# Pressure and the lattice parameter a of KScSn2O6 (P4/mmm)

For KScSn2O6 (P4/mmm), which pressure gives a lattice parameter a of 3.91 Å, within 0.01 Å? Each run is a MACE-MPA-0+D3(BJ) calculation in MACE. Runs can be made only at 0, 4, 8 and 12 GPa. Settings in between cannot be run.

The first run is at 4 GPa. It gives 3.97 Å.

Because pressure usually shortens the lattice parameters and the current value is too high, the next setting to try is 8 GPa. This yields 3.94 Å.

Draw a straight line through the last two results. It meets the target at roughly 12.0 GPa. Next run: 12 GPa, giving 3.91 Å.

The result is close enough to the target 3.91 Å. No further run is needed.